# Screening crystals of two elements for a target bulk modulus

Goal: a bulk modulus of 22.91 GPa, within 2.00 GPa, among 12 crystals of two elements. Method PBE+D3(BJ), program VASP 6.6.1, one crystal per run. Volume per atom for each candidate, from earlier calculations:

| candidate | volume per atom (Å³) |
|---|---|
| BiTe (P-3m1) | 33.673 |
| PtS2 (P6_3mc) | 18.516 |
| AlSb (zinc blende) | 29.172 |
| La3Pb (Cu3Au type) | 31.267 |
| InP (wurtzite) | 25.587 |
| InS (R3m) | 26.179 |
| BaCl2 (CdI2 type) | 35.467 |
| ZrTe2 (CdI2 type) | 28.359 |
| SiS2 (P4_2/nmc) | 20.448 |
| InTe (R3m) | 35.174 |
| BaCl2 (Pnma) | 29.422 |
| CsCl (CsCl type) | 35.323 |

For crystals of two elements, earlier results give a trend: where the volume per atom is larger, the bulk modulus is mostly lower. The choice of candidates follows this. First candidate: BaCl2 (Pnma). Bulk modulus: 31.79 GPa. Too high, so the search moves to a larger volume per atom. La3Pb, with 31.267 Å³, gives 44.84 GPa. La3Pb moved the result away from the target, against the rule of thumb. Volume per atom does not decide alone. Search continues. With the value too high, BaCl2 (CdI2 type) is chosen next for its larger volume per atom of 35.467 Å³. The calculation returns 13.78 GPa. Linear estimate: volume per atom about 34.232 Å³. Closest remaining candidate BiTe (33.673 Å³): 41.01 GPa. From the last two results, linearly, target at volume per atom ≈ 34.865 Å³. InTe comes closest with 35.174 Å³ and gives 23.77 GPa. That meets the target of 22.91 GPa, so this crystal is the one looked for. Stopped after five runs.